The task is to find the pressure at which ZrHf2TiO8 (Pmm2) has a volume per atom of 10.638 Å³, within 0.010 Å³, using r2SCAN in VASP 6.6.1. Calculations are available only at 0, 1.5, 3 and 4.5 GPa.

At 0 GPa, the first run gives 10.818 Å³.

So far the result is too high, and pressure lowers the volume per atom. The search therefore continues with 1.5 GPa, giving 10.726 Å³.

Through the last two results, a straight line meets the target at about 2.9 GPa, so the next run is at 3 GPa. It gives 10.640 Å³.

That lies close enough to the target of 10.638 Å³, and the search stops here.